The density across crystals that contain antimony and how to hit a target

Which of 8 crystals that contain antimony has a density of 5.8 g/cm³, within 0.1 g/cm³? We calculate the density for one candidate at a time with PBEsol in VASP.

For guidance, the table below gives the known mean atomic mass of every candidate.

\begin{tabular}{lr}
\hline
candidate & mean atomic mass (u) \\
\hline
In4SbAs3 (P3m1) & 100.7 \\
In5Sb4N (R3m) & 107.5 \\
CaCuSb (P6\_3/mmc) & 75.1 \\
Al2SbP (P4/mmm) & 51.7 \\
AlB3Sb4 (P-43m) & 68.3 \\
TiNbSbO6 (P-1) & 39.8 \\
AlIn3SbP3 (Pmm2) & 73.3 \\
CdSiSb2 (P4/mmm) & 96.0 \\
\hline
\end{tabular}

Earlier results for crystals that contain antimony show that those with a higher mean atomic mass mostly have a higher density, which helps guide the choice here. The first candidate is TiNbSbO6, with a density of 5.4 g/cm³. Too low, so a higher mean atomic mass is called for. The next choice is Al2SbP, at 51.7 u, and it yields 4.3 g/cm³. Against the rule of thumb, the result for Al2SbP moved away from the target, so the mean atomic mass is clearly not all that counts. The search continues. Since the result is below the target, the next candidate should have a higher mean atomic mass. We pick In4SbAs3 (100.7 u), which gives 5.6 g/cm³. With the result below the target, we try In5Sb4N, whose mean atomic mass of 107.5 u is higher. Its result is 5.8 g/cm³. This is the crystal we were looking for, so the search stops here.